Calculations with PET-OMAD-S in UPET serve to find the share of Pt replaced by Ru at which the linear thermal expansion coefficient at 300 K of Pt (fcc) equals 8.18 ×10⁻⁶/K within 0.03 ×10⁻⁶/K. No settings other than 0, 25, 50, 75 and 100 % were accessible to the calculations.

At 100 %, the first run yields 7.34 ×10⁻⁶/K. The first run, at the extreme end of the available settings, gives a value below the target, so only the settings on one side remain. The next is 50 %, which gives 8.17 ×10⁻⁶/K. The search thus ends after two runs, the target of 8.18 ×10⁻⁶/K being met within the tolerance.